For NbMo3S8 (P-6m2), we seek the biaxial strain in the (0001) plane at which the density comes to 5.28 g/cm³ within 0.03 g/cm³, using PBE+D3(BJ) calculations in VASP. Calculations are available only at -3, -1.5, 0, +1.5 and +3 %, so the answer must be chosen from these settings.

A first calculation at 0 % yields 5.02 g/cm³.

The value so far is too low. Since stretching a crystal usually lowers its density, the next run uses -3 %, which gives 5.29 g/cm³.

The target of 5.28 g/cm³ is thereby reached within the tolerance, after two runs in total.

Interpolating between the calculated settings, 5.28 g/cm³ itself corresponds to roughly -2.89 %.